**Which pressure brings TaNb3Bi4 (Pmm2) to the wanted lattice parameter b**

You wanted to know at which pressure TaNb3Bi4 (Pmm2) has a lattice parameter b of 3.820 Å, to within 0.004 Å. I ran PBE in VASP at several settings to find out. Only 0, 1.5, 3 and 6 GPa are available as settings for these runs.

Starting at 0 GPa, the calculation gave 3.857 Å. With the current value too high, and given that pressure usually shortens the lattice parameters, the sensible next step was 3 GPa. It produced 3.833 Å. A straight line through the last two runs reaches the target at about 4.6 GPa. The nearest setting available is 6 GPa, which gave 3.812 Å. Neither of the adjacent settings 3 GPa and 6 GPa gets within the tolerance, although 3.820 Å lies between what they give. The best of them is 6 GPa, with 3.812 Å. By linear interpolation the target would be reached at about 4.9 GPa, which is not one of the available settings.

In case it helps, the table below has each of these runs, in the order they were made.

| pressure (GPa) | b (Å) |
|---|---|
| 0 | 3.857 |
| 3 | 3.833 |
| 6 | 3.812 |